At which strain along [001] under uniaxial stress does the minimum direct gap of ZnF2 (rutile) reach 3.605 eV, within 0.009 eV? We answer this with PBE calculations in Quantum ESPRESSO. Runs can be carried out only at -3, -1.5, 0, +1.5 and +3 %, with no intermediate settings.

The search begins at 0 %, with a result of 3.516 eV. This is too low, and one run does not show which direction raises it. A second run at +3 % gives 3.429 eV. A straight line through the last two runs reaches the target at about −3.1 %. The nearest available setting, −3 %, gives 3.609 eV. The search is complete after three runs, since this value matches the target within the tolerance.